**Finding the share of Sb replaced by As that gives GaAlSb2 (P3m1) a chosen lattice parameter c**

At which share of Sb replaced by As does the lattice parameter c of GaAlSb2 (P3m1) reach 7.1589 Å, to within 0.0300 Å? Calculations with PET-MAD-S 1.6 in UPET 0.3.1 answer the question. The available runs cover 0, 25, 50, 75 and 100 % and nothing in between.

The search opens at 100 %, where the result is 6.6048 Å.

The search began at one boundary of the settings, where the value proved too low. Moving to the only side left, it tries 50 % and finds 6.9033 Å.

A straight line through the last two runs reaches the target at about 7 %. The nearest available setting is 0 %, which gives 7.1616 Å.

The value meets the target of 7.1589 Å within the tolerance. The search is complete after three runs.